The goal is the pressure at which AlGa3O6 (Cm) has a mean nearest-neighbour distance of 1.8485 Å, to within 0.0010 Å. Each run uses PET-OMAD-S+D3(BJ) in UPET. Runs are possible only at 0, 2.5, 5, 7.5 and 10 GPa.

We start at 2.5 GPa and get 1.8421 Å.

The value so far is too low. Since pressure usually brings the atoms closer together, the next setting is 0 GPa. It gives 1.8492 Å. This is within the tolerance. The search ends.